### The ionisation energy of ZrS2 (single layer) as a function of biaxial strain in its plane

This section determines the biaxial strain in its plane at which the ionisation energy of ZrS2 (single layer) reaches 6.58 eV, within 0.01 eV. The answer is obtained from PBE calculations in GPAW. The available runs are restricted to the settings -2, -1, 0, +1 and +2 %.

A first calculation at 0 % gives 6.46 eV. This is below the target, and a single run does not show in which direction to move. A second run is therefore made at +2 %. It gives 6.58 eV. This lies within the tolerance, and the search is complete after two runs.